Among 10 crystals of space group R-3m, one with a transverse speed of sound of 3.1 km/s, within 0.1 km/s, is wanted. The calculations are done with SevenNet-0 in SevenNet 0.13.0, candidate by candidate.

For each candidate we already have the mean nearest-neighbour distance from previous calculations:

```
candidate	mean nearest-neighbour distance (Å)
RbTaN2	2.341
Mg4Zn3O7	2.140
HfSnS4	2.678
Al4AsP3	2.536
GdScTe2	2.977
ZrTaCN	2.254
NiCu5O8	1.942
In2Pd3Ge	2.648
In2PTe	2.902
CoNi3Pd4	2.638
```

For crystals of space group R-3m, a larger mean nearest-neighbour distance has mostly gone together with a lower transverse speed of sound in earlier results, and this helps us decide which candidate to try.

A first calculation for In2PTe gives 1.9 km/s. Since the result is below the target, we look for a smaller mean nearest-neighbour distance. RbTaN2, at 2.341 Å, gives 2.7 km/s. The linear estimate from the last two results is a mean nearest-neighbour distance of about 2.061 Å. The closest remaining candidate is Mg4Zn3O7, with 2.140 Å, and it yields 3.8 km/s. From a linear estimate, a mean nearest-neighbour distance of about 2.268 Å should hit the target. Of the remaining crystals, ZrTaCN is closest at 2.254 Å, and its result is 3.1 km/s. This result meets the tolerance, so this crystal is the one we wanted.